Calculations with PBEsol in VASP are used to determine the share of Na replaced by Rb at which the volume per atom of NaF (rock salt) equals 20.5 Å³, within a tolerance of 0.5 Å³. Each run must use one of the following settings: 0, 25, 50, 75 and 100 %.

We begin at 0 % and obtain 12.4 Å³. An extreme setting was tried first. Its result falls short of the target, which leaves settings on one side only. Next: 50 %, with 18.4 Å³. From the last two runs, a linear estimate gives about 68 %. The next run is made at 75 %, the setting closest to it, with the result 20.4 Å³. This result lies within the tolerance of the target, and the search ends here.